**Hafnium-doped crystals that contain molybdenum: looking for a suitable change in volume per atom**

To find a crystal with a change in volume per atom of 0.4 % (within 0.1 %) among 12 hafnium-doped crystals that contain molybdenum, I ran r2SCAN calculations in the unnamed plane-wave code, one candidate after another. For each candidate, the distance to the site's neighbours is known from earlier work, and I've listed it below.

| candidate | crystal structure | defect | mean distance to neighbours (Å) |
|---|---|---|---|
| TiNb2Mo3 | P4/mmm | Hf-doped, cell of 24 atoms | 2.813 |
| Ti3MoSi8 | Imm2 | Hf-doped, cell of 60 atoms | 2.713 |
| Ta2NbWMo2 | Cmm2 | Hf-doped, cell of 24 atoms | 2.822 |
| ZrMo2 | I4_1/amd | Hf-doped, −0.8% biaxial strain in the (001) plane, cell of 24 atoms | 3.163 |
| Ta5W4Mo | P4/mmm | Hf-doped, cell of 40 atoms | 2.824 |
| Ti4Mo4C5 | Cm | Hf-doped, cell of 26 atoms | 2.248 |
| MoN | P6_3/mmc | Hf-doped, cell of 72 atoms | 2.236 |
| MoP | WC type | Hf-doped, cell of 36 atoms | 2.524 |
| V5Mo | P-3m1 | Hf-doped, cell of 36 atoms | 2.727 |
| TiTa4Mo5 | P4/mmm | Hf-doped, cell of 40 atoms | 2.805 |
| WMo2 | CdI2 type | Hf-doped, cell of 27 atoms | 2.787 |
| WMo2C3 | P-6m2 | Hf-doped, cell of 24 atoms | 2.278 |

Earlier results for hafnium-doped crystals that contain molybdenum show that those with a larger distance to the site's neighbours mostly have a smaller change in volume per atom, and I used that to guide the choice.

I started with Hf-doped WMo2C3, which came out at 1.8 %. Being above the target, this pointed towards a larger distance to the site's neighbours, so I took Hf-doped Ta5W4Mo next, with a distance to the site's neighbours of 2.824 Å, and got 0.4 %. This crystal fits the target, so no further candidates needed checking.